### BaTiO3 (Amm2): the strain along [001] under uniaxial stress that gives a chosen minimum direct gap

Goal: the strain along [001] under uniaxial stress at which the minimum direct gap of BaTiO3 (Amm2) reaches 2.63 eV, within 0.01 eV. Calculations use PBEsol in FLEUR. The available settings are -1.5, -0.75, 0, +0.75 and +1.5 %. No others can be run.

Run 1, at 0 %: 2.49 eV. Below target. With one point the trend is unknown, so +0.75 % is tried next. Result: 2.57 eV. A straight line through the last two runs reaches the target at about +1.31 %. The nearest available setting is +1.5 %. It gives 2.64 eV. This is close enough. The search is complete after three runs.